Finding the biaxial strain in the (100) plane that gives Sc3Al2N5 (C2/m) the wanted minimum direct gap

Here's the question: at which biaxial strain in the (100) plane does the minimum direct gap of Sc3Al2N5 (C2/m) reach 1.141 eV, to within 0.010 eV? We answer it with PBEsol calculations in Quantum ESPRESSO. Here the choice is fixed in advance: a run is possible at -4.5, -3, -1.5 and 0 % and at no other setting.

Our first run is at 0 %, and it returns 1.363 eV. Look at where we started: an end of the range, and the value was already too high. Only one direction is left, so we go to -1.5 %, which gives 1.300 eV.

A linear estimate from the last two runs points to about -5.3 %. Taking the nearest available setting, -4.5 %, we get 1.137 eV. So we are within the tolerance of the target and can stop here.